Setting the volume per atom of B6O (R-3m) through adjustment of the share of B replaced by Al

For B6O (R-3m), the share of B replaced by Al is sought at which the volume per atom equals 15.29 Å³ within 0.70 Å³. The search uses r2SCAN as implemented in VASP 6.6.1. The set of permitted settings is limited to 0, 16.7, 66.7, 83.3 and 100 %, and any run must use one of these.

Starting at 100 % yields 21.46 Å³. Next is 83.3 %, which gives 17.85 Å³. It was chosen because the first run, at an extreme of the range, gave a value above the target, so only one side of the range was left to search. On a linear estimate from the two most recent runs, the target lies near 71 %. A run at 66.7 %, the nearest available setting, gives 15.13 Å³. The result is within tolerance, which concludes the search.

The following table sets out all of the runs above, in the order in which they were performed.

| share replaced (%) | volume per atom (Å³) |
|---|---|
| 100 | 21.46 |
| 83.3 | 17.85 |
| 66.7 | 15.13 |